We wish to determine the thickness of a hydrogen-capped film with (10-10) faces that brings the band gap of SiC (wurtzite) to 3.964 eV, to within 0.040 eV. The calculations are made in GPAW 26.7.0 with HSE06@PBE. Before these calculations were made, the structures were relaxed with LDA. The calculations can be carried out only at the following settings: 5.3, 8, 10.6 and 13.3 Å.

Our starting point is 5.3 Å, which gives 4.436 eV.

Since the first run sat at the edge of the available settings and its value was too high, the remaining settings all lie on one side. Of these, 10.6 Å is tried next and gives 3.696 eV.

The runs at 5.3 Å and 10.6 Å lie on either side of the target. We therefore choose 8 Å, which lies between them, and obtain 3.947 eV.

Since this value is close enough to the target of 3.964 eV, the search is complete. It took three runs.